Runs with PBE in SIESTA 5.4.2 search for the strain along [001] under uniaxial stress that brings the band gap of PtS (P4_2/mmc) to 0.18 eV, within 0.01 eV. Runs are possible only at -0.5, 0, +0.5 and +1 %.

At -0.5 %, the first result is 0.23 eV.

Already at an end of the range, the first run gave a value that is too high. That leaves settings on one side only. Next is +0.5 %, which gives 0.17 eV.

Close enough to 0.18 eV. The search stops after two runs.